Looking for the right density among crystals of two elements

Among 14 crystals of two elements, we calculate the density of one candidate at a time with PBE in the unnamed code, looking for one within 0.30 g/cm³ of 6.33 g/cm³.

What we already know is the mean atomic mass of each crystal:

```
candidate         mean atomic mass (u)
Hf4C (P6/mmm)                    145.2
Mn3Sn (P6_3/mmc)                  70.9
HfN (Pmm2)                        96.2
GaN (wurtzite)                    41.9
MgH6 (P-6m2)                       4.3
Al2P (Pmmm)                       28.3
Bi2C (P6_3/mmc)                  143.3
Ba2H (P3_221)                     91.9
Cd5Se (R-3m)                     106.8
TiB4 (P-43m)                      18.2
SnS3 (I4_1/amd)                   53.7
HgS (rock salt)                  116.3
GaIr5 (P4/mmm)                   171.8
LaH (I4/mmm)                      70.0
```

For crystals of two elements, earlier results show that mean atomic mass and density tend to rise together: a higher mean atomic mass mostly means a higher density. We use this to pick the next candidate.

MgH6 goes first, and its density comes out at 0.85 g/cm³. The result is below the target, so we turn to a crystal with a higher mean atomic mass, namely LaH (70.0 u), which gives 6.35 g/cm³. That matches the target of 6.33 g/cm³, so this crystal is the one the search was after.